Control of the volume per atom of Ni3PdSi3Ge (Pm) by the strain along [010] under uniaxial stress

For Ni3PdSi3Ge (Pm), we search for the strain along [010] under uniaxial stress that gives a volume per atom of 13.268 Å³, within 0.004 Å³, using PET-OMat-S as implemented in UPET. We compute this quantity only at -2, -1, 0, +1 and +2 %.

Starting at -2 %, we obtain a value of 13.206 Å³.

Because stretching a crystal usually gives it more volume and the present value is too low, we choose 0 % as the next setting. It gives 13.255 Å³.

The straight line through the two most recent points crosses the target at roughly +0.5 %. Running at +1 %, as close as the settings allow, gives 13.271 Å³.

This run satisfies the tolerance and completes the search.